# Screening crystals of space group P3m1 by elastic constant C44

The aim is to find, among 8 crystals of space group P3m1, one with an elastic constant C44 of 61.78 GPa, within 2.00 GPa. Candidates are calculated one by one with MACE-MPA-0 in MACE.

From earlier calculations, the candidates have the following mean nearest-neighbour distances:

```json
[
  {"candidate": "Ge2Sn2Pb3C3", "mean nearest-neighbour distance (Å)": 2.3653},
  {"candidate": "Al3PN2", "mean nearest-neighbour distance (Å)": 1.9733},
  {"candidate": "MgCd3Se2S2", "mean nearest-neighbour distance (Å)": 2.5941},
  {"candidate": "LaLuY2O6", "mean nearest-neighbour distance (Å)": 2.3081},
  {"candidate": "ZrTaNbO6", "mean nearest-neighbour distance (Å)": 2.1423},
  {"candidate": "Mg3CdO4", "mean nearest-neighbour distance (Å)": 2.0097},
  {"candidate": "AlInP2", "mean nearest-neighbour distance (Å)": 2.4303},
  {"candidate": "Al2Co2Cu", "mean nearest-neighbour distance (Å)": 2.3978}
]
```

For crystals of space group P3m1, earlier results show mean nearest-neighbour distance and elastic constant C44 mostly moving in opposite directions. A larger mean nearest-neighbour distance therefore points to a lower elastic constant C44.

The search starts with Mg3CdO4, which gives 32.03 GPa. This is too low, so the next candidate has a smaller mean nearest-neighbour distance: Al3PN2, at 1.9733 Å. It gives 62.38 GPa. With this result, the crystal sought is found after two runs.